## Setting the lattice parameter b of AlMo3 (Immm) by share of Mo replaced by W

The goal is the share of Mo replaced by W at which AlMo3 (Immm) has a lattice parameter b of 4.3988 Å, to within 0.0008 Å. Each run uses PET-MAD-S 1.6 in UPET. Runs are possible only at 0, 33.3, 66.7 and 100 %.

We start at 0 % and get 4.4092 Å. The value from the first run is too high. That run used an extreme setting, so every remaining setting lies on one side. We try 33.3 % next and get 4.4042 Å. A linear estimate from the last two points gives about 69 %. We run the closest available setting, 66.7 %, and get 4.3993 Å. This meets the target, 4.3988 Å, within the tolerance. The search took three runs.